### Finding the pressure that gives GeSnTe2S2 (Pm) a chosen lattice parameter c

The aim is a lattice parameter c of 6.50 Å for GeSnTe2S2 (Pm), within 0.03 Å, and the setting to vary is the pressure. Each run is a PBE+D3(BJ) calculation in VASP 6.6.1. Runs are possible at 0, 1.5, 4.5 and 6 GPa, and at no other settings.

My first calculation is at 0 GPa. It gives 6.73 Å. The current result is too high. I use the fact that pressure usually shortens the lattice parameters, so 1.5 GPa is the natural next step. It gives 6.49 Å. That meets the target: at 1.5 GPa the value is 6.49 Å, and it took two runs. For exactly 6.50 Å, interpolation between the runs gives about 1.44 GPa.